## Ca5Ga2As6 (Pbam): adjusting biaxial strain in the (100) plane to reach a chosen density

Goal: find the biaxial strain in the (100) plane at which the density of Ca5Ga2As6 (Pbam) reaches 4.04 g/cm³, within 0.02 g/cm³. We run r2SCAN calculations in VASP 6.6.1. The setup allows runs at -2.4, -1.2, 0, +1.2 and +2.4 % and at no other settings.

We start at 0 % and get 4.21 g/cm³. The value so far is too high. Since stretching a crystal usually lowers its density, the next run moves to +2.4 %, which gives 4.05 g/cm³. This is within the tolerance, so the search stops here.